### Si5Sn3 (Pm): setting the lattice parameter b by changing the share of Sn replaced by Ge

For Si5Sn3 (Pm), the share of Sn replaced by Ge is changed until the lattice parameter b is 3.98 Å, within 0.01 Å. All runs are done with MACE-MPA-0 in MACE 0.3.16. Only the values 0, 33.3, 66.7 and 100 % can be sampled in the calculations.

A first run at 100 % yields 3.92 Å. Run one used the outermost setting, and the value came out too low. The remaining settings are all on one side. The search moved to 33.3 %. This run gave 4.03 Å. From a straight line through the last two points, the target lies at about 64 %. The run at 66.7 % gives 3.98 Å. The target is reached at 66.7 %, where the value is 3.98 Å. This took three runs.

The table below lists all runs in the order in which they were made.

```
share replaced (%)	b (Å)
100	3.92
33.3	4.03
66.7	3.98
```